## Screening crystals of space group P6/mmm by Young's modulus

Among 10 crystals of space group P6/mmm, we look for a Young's modulus of 135 GPa within 2 GPa, computing each candidate with MACE-MPA-0 in MACE.

The table below lists the mean nearest-neighbour distance of each candidate from earlier calculations.

```
candidate  mean nearest-neighbour distance (Å)
GaRh3Ge2                                  2.55
ThAl2                                     2.79
GaIr3Ge2                                  2.57
MnCoGe2                                   2.45
LuAl5                                     2.78
EuYAl6Ru4                                 2.65
GaCo3Ge2                                  2.42
TaCu2                                     2.52
CdCo6Ge6                                  2.45
MgGa6Fe6                                  2.54
```

Among crystals of space group P6/mmm, a larger mean nearest-neighbour distance has mostly gone together with a lower Young's modulus in earlier results, and the search makes use of this.

The search opens with LuAl5. Its Young's modulus is 66 GPa.

This is too low, so we take a crystal with a smaller mean nearest-neighbour distance next: GaIr3Ge2, whose mean nearest-neighbour distance is 2.57 Å. It gives 192 GPa.

A linear estimate from the last two results places the target near a mean nearest-neighbour distance of 2.67 Å. We take EuYAl6Ru4, the closest remaining candidate at 2.65 Å, and obtain 134 GPa.

The result lies within the tolerance. We take this crystal as the answer and end the search.